The biaxial strain in the (0001) plane at which HfSiGe2O8 (P3) reaches a target minimum direct gap

We determine the biaxial strain in the (0001) plane for which the minimum direct gap of HfSiGe2O8 (P3) equals 3.676 eV within 0.010 eV, and we do so by running PBE calculations in VASP. Only the settings -1.2, 0, +1.2 and +2.4 % are open to us for calculations.

We begin with a run at 0 %, which gives 3.591 eV. The result falls short of the target. To find the direction, we need a second run, and at -1.2 % it gives 3.671 eV. The search stops here, with two runs in total, because this value matches 3.676 eV closely enough.